We vary the biaxial strain in the (100) plane for CoNiCuPt (Pmmm). The goal is a maximum atomic spin moment of 1.767 μB, within 0.005 μB. The calculations use PBEsol in FLEUR. The crystal structures were relaxed beforehand with LDA. Settings in between cannot be run. The allowed settings are -1.5, -0.75, 0, +0.75 and +1.5 %.

The first run is at 0 %. It gives 1.744 μB. We are below the target. With one run, the trend is unknown. The next run is at −1.5 % and gives 1.689 μB. The last two runs give a linear estimate of about +0.63 %. The nearest available setting is +0.75 %. There we get 1.770 μB. The value lies within the tolerance. We stop after three runs.